The question was which of 16 films that contain silicon has an ionisation energy of 6.6 eV, within 0.2 eV. The ionisation energy had to be calculated with PBE in GPAW 26.7.0 with local orbitals for one candidate at a time.

The following table gives the band gap of the candidates, taken from earlier calculations.

| candidate | crystal structure | film | band gap (eV) |
|---|---|---|---|
| MgSiO3(100) | C2/m | 15.6 Å | 3.0 |
| TiSiO4(100) | Pmn2_1 | 7.1 Å | 1.4 |
| CdSiN2(11-20) | R3m | 9.5 Å | 0.3 |
| SiGeO4(110) | I4_1md | 8.7 Å | 2.6 |
| SnSiO4(010) | Cmmm | 13.0 Å | 1.2 |
| Si3Ge2SnC2(11-20) | P3m1 | 3.6 Å | 0.7 |
| K2SiHF5(110) | – | 12 Å, H at the surface | 4.6 |
| Si2Ge(010) | Imm2 | 5.9 Å, H-capped | 1.6 |
| SiO2(100) | rutile | 12.7 Å | 4.5 |
| K2SiBrF5(110) | – | 12 Å, Br at the surface | 1.4 |
| SrCaSi(100) | Pnma | 8.1 Å | 0.2 |
| Si3GeSn2(11-20) | P3m1 | 6.3 Å, H-capped | 1.6 |
| SiGe2Sn3C6(010) | Cm | 10.2 Å | 0.5 |
| SiC(10-10) | P6_3mc | 8.0 Å, H-capped | 2.8 |
| Si2GeC(11-20) | R3m | 3.6 Å | 0.9 |
| ZrSiO4(001) | I4_1/a | 8.0 Å | 3.8 |

Earlier results for films that contain silicon show that those with a larger band gap mostly have a higher ionisation energy. I used this to guide the choice of candidates.

I began with Si3GeSn2(11-20), whose ionisation energy came out as 4.7 eV. To bring the value up, the next crystal needed a larger band gap. I took MgSiO3(100), with 3.0 eV, and the result was 6.5 eV. The search can stop here, as this crystal matches the target value, 6.6 eV.